# Choosing the share of Cd replaced by Mg for a desired band gap in ZnCd4Se2S3 (Imm2)

The aim of this search is to find the share of Cd replaced by Mg at which the band gap of ZnCd4Se2S3 (Imm2) reaches 1.562 eV, within 0.100 eV. The question is answered with r2SCAN calculations in GPAW 26.7.0. Only the settings 0, 37.5, 50, 87.5 and 100 % are available for the runs.

Starting at 100 %, the calculation returns 3.159 eV. With the first run at an extreme setting and its value too high, all remaining choices lay on one side. Of these, 87.5 % was taken next. Its result was 2.770 eV. A linear estimate from the last two points puts the target at roughly 49 %. The next run is therefore made at 50 %, the nearest available setting, and gives 2.079 eV. The last two runs define a straight line that crosses the target at about 22 %. Of the available settings, 37.5 % is closest, and it yields 1.818 eV. The change was in the right direction, though too small, and the setting is therefore taken further, to 0 %. The result is 1.197 eV. Since the target of 1.562 eV falls between the results for 0 % and 37.5 %, and these are neighbouring settings, no setting in between is available to try. Neither result is within the tolerance, so the search stops here. The better of the two is 37.5 %, with 1.818 eV, and interpolating linearly gives about 22 % as the point where the target would be met.